The question was at which biaxial strain in its plane the minimum direct gap of CaSn3O4 (single layer) reached 1.88 eV, within 0.01 eV. It was answered with PBE calculations in GPAW. Runs were available for 0, +1, +2 and +3 %, and only for these.

At 0 %, the starting point, the result was 1.84 eV. Next came +2 %, which gave 1.93 eV. It was chosen because the first run, made at an extreme setting, had given a value that was too low, leaving settings on one side only. A straight line through the last two runs reached the target at about +0.9 %. The nearest available setting was +1 %, which gave 1.89 eV. This was within the tolerance, and the search ended after three runs.